## Search over pressure for a target volume per atom of TaAlCo (Cmmm)

Calculations with PBEsol in VASP are used to find the pressure at which the volume per atom of TaAlCo (Cmmm) comes to 13.71 Å³, within 0.02 Å³. Runs are possible at 0, 1.5, 3 and 4.5 GPa and at no other settings.

A first run was made at 0 GPa, giving 13.93 Å³. The result so far is too high. Given that pressure lowers the volume per atom, the appropriate next setting is 1.5 GPa, and the value obtained with it is 13.82 Å³. A linear estimate from the last two runs places the target near 3.0 GPa. The closest available setting is 3 GPa, where 13.72 Å³ was obtained. This agrees with the target of 13.71 Å³ within the tolerance. The search is therefore completed, after three runs.